The aim is to find the share of Ga replaced by Al at which the lattice parameter c of ScGa3In2N6 (Cm) reaches 8.07 Å, within 0.01 Å. Calculations with PET-OMat-S in UPET are used to answer this. Only the settings 0, 33.3, 66.7 and 100 % were available for the runs.

At 66.7 %, the first calculation gives a value of 7.97 Å. The value is below the target. Since one run alone does not indicate the direction, a second calculation follows at 0 %, yielding 8.07 Å. The result lies within the tolerance, and the search is complete after two runs.